### Finding the biaxial strain in the (0001) plane that gives WMoTe2Se2 (P-6m2) a set minimum direct gap

Task: find the biaxial strain in the (0001) plane at which the minimum direct gap of WMoTe2Se2 (P-6m2) reaches 0.236 eV within 0.030 eV, using rev-vdW-DF2 calculations in VASP. The calculations can be run at -2.4, -1.2, 0, +1.2 and +2.4 % and at no other setting.

The run at +1.2 % comes out at 0.332 eV. The value exceeds the target. A second run at +2.4 %, to find the direction, gives 0.226 eV. This matches 0.236 eV within the tolerance. The search ends after two runs.